At which strain along [0001] under uniaxial stress would the volume per atom of Ta3Nb5N8 (P3m1) come to 10.749 Å³, within 0.005 Å³? We answered this with PBEsol runs in VASP. Only the settings 0, +0.5, +1 and +1.5 % were accessible to the calculations.

The search began at +1 %, with a result of 10.717 Å³. The result so far was too low. It is known that stretching a crystal usually gives it more volume, so +1.5 % was chosen next and gave 10.752 Å³.

That result lay close enough to the target of 10.749 Å³, so no further runs were made. By interpolation, the setting for exactly 10.749 Å³ was about +1.457 %.